Question: which strain along [010] under uniaxial stress brings the volume per atom of Mg4Cd3O7 (Imm2) to 14.07 Å³, within 0.01 Å³? Method: PET-OMat-S in UPET. The choice of setting is limited to -1, -0.5, 0, +0.5 and +1 %.

First run: 14.12 Å³ at 0 %. A value that is too high calls for a change of setting. It is known that stretching a crystal usually gives it more volume. This points to -0.5 %. With -0.5 %, the value is 14.10 Å³.

The next setting comes from a straight line through the last two runs, which gives about -1.25 %. The nearest available choice is -1 %. The run there gives 14.07 Å³. The search ends here, after three runs. The result is within the tolerance.

The following table collects the runs discussed above, from first to last.

| strain (%) | volume per atom (Å³) |
|---|---|
| 0 | 14.12 |
| -0.5 | 14.10 |
| -1 | 14.07 |